### Control of the strain along [0001] under uniaxial stress to set the volume per atom of SiGe5Sn2 (P3m1)

We determine the strain along [0001] under uniaxial stress at which the volume per atom of SiGe5Sn2 (P3m1) reaches 24.47 Å³ within 0.02 Å³, using LDA calculations in CP2K. Calculations are available only at the following settings: 0, +0.75, +1.5 and +2.25 %.

The first run, at 0 %, gives 24.22 Å³.
It is known that stretching a crystal usually gives it more volume. As the value so far is too low, the search moves to +1.5 %, which gives 24.47 Å³.
With this result inside the tolerance, the search concludes after two runs.